We are given 9 crystals of space group Imm2 and wish to find one whose shear modulus lies within 4 GPa of 90 GPa. The shear modulus is computed for a single candidate at a time, with SevenNet-0 in SevenNet. Earlier calculations have provided the volume per atom for every candidate. These are collected in the following table.

\begin{tabular}{lr}
\hline
candidate & volume per atom (Å³) \\
\hline
Ti4WCN4 & 9.79 \\
ZnCd2TeSe2 & 29.75 \\
PtW3Si5 & 14.15 \\
SiC & 10.50 \\
Mg2Cu3O5 & 11.04 \\
ZrHf3N4 & 11.84 \\
Sr2Ca2As2O & 25.64 \\
Sr2Ca2Sb2O & 28.57 \\
Sr2Ca2Bi2O & 30.16 \\
\hline
\end{tabular}

For crystals of space group Imm2, earlier results indicate that the shear modulus is mostly lower where the volume per atom is larger. We let this steer the search.

We begin with Ti4WCN4, and its shear modulus is found to be 106 GPa. The result is above the target. The next candidate should have a larger volume per atom, and PtW3Si5, at 14.15 Å³, gives 40 GPa. From a linear estimate, a volume per atom of about 10.85 Å³ should hit the target. Of the remaining crystals, Mg2Cu3O5 is closest at 11.04 Å³, and its result is 18 GPa. With Mg2Cu3O5 the value has moved the wrong way, which shows that the volume per atom is not the only factor. We carry on with the search. To bring the value up, we move to SiC, whose volume per atom of 10.50 Å³ is smaller. Its result is 88 GPa. This is the crystal we were looking for, so the search ends here.